**Picking a crystal by mean nearest-neighbour distance from crystals of space group P3m1 that contain carbon**

Aim: find which of 15 crystals of space group P3m1 that contain carbon reaches a mean nearest-neighbour distance of 2.530 Å, give or take 0.020 Å. Method PBE, program GPAW, one crystal at a time.

I already have the mean atomic mass for each of them:

```
candidate    mean atomic mass (u)
Ge7C                        65.05
Nb2WCN2                     68.28
VSi2C3                      23.86
HfVAlC                      67.11
Ta2V3CN4                    58.28
WSiC2                       58.99
HfTa2SiC2                   98.75
Si5C                        25.41
HfV5CN5                     42.94
MoSi3C4                     28.53
Ge4Sn3C                     82.33
VSnPbC                      97.22
ZrSiC2                      35.83
Ge3Sn2Pb4C3                110.01
TaSi4C5                     35.33
```

Earlier results for crystals of space group P3m1 that contain carbon show that those with a higher mean atomic mass mostly have a larger mean nearest-neighbour distance. I use this to choose the next candidate.

Run 1 is TaSi4C5, giving 1.925 Å. Too low, so next a crystal with a higher mean atomic mass: Ge3Sn2Pb4C3, at 110.01 u. It gives 2.528 Å. Ge3Sn2Pb4C3 meets the target with 2.528 Å, after two runs.